## Searching crystals that contain palladium for a given volume per atom

The task is to pick from 10 crystals that contain palladium the one whose volume per atom comes within 0.8 Å³ of 17.2 Å³. Calculations with PBE in VASP 6.6.1 are run for one candidate at a time. For each candidate we already know the mean atomic mass, as shown in the following table.

```
candidate            mean atomic mass (u)
MnFe2Ni8Pd (P4mm)                      62
Fe2PdRu (Pmmm)                         80
MnPd3Ge2 (Pnma)                        87
Tl2PdCl4 (P4/mmm)                      94
PdPtSiGe (P2_1/m)                     101
Ti4PdSi (P-6m2)                        54
Pr2V9PdRh2 (Cmcm)                      75
PdAsBr (P2_12_12_1)                    87
CoPdSi2 (P2_1)                         55
Cs2PdAs2 (Cmcm)                       104
```

Earlier results give a useful hint here. For crystals that contain palladium, a higher mean atomic mass mostly goes together with a larger volume per atom, so we can use the mean atomic mass of each candidate to guide the choice.

First we calculate PdAsBr and obtain a volume per atom of 22.9 Å³.

This is too high, so we turn to a crystal with a lower mean atomic mass: Pr2V9PdRh2, whose mean atomic mass is 75 u. It gives 16.8 Å³.

With this result the search ends, since the crystal matches the target of 17.2 Å³.